To answer at which biaxial strain in the (0001) plane the density of LuRu3B2 (P6/mmm) reaches 11.05 g/cm³ within 0.04 g/cm³, runs with PET-OMat-S in UPET are carried out. Only the settings -3, -1.5, 0, +1.5 and +3 % were available for the runs.

With 0 % as the first setting, the result is 10.63 g/cm³. It is known that stretching a crystal usually lowers its density. With the present value too low, the next run therefore uses -3 %, which yields 11.04 g/cm³. The tolerance is satisfied at this point, which concludes the search.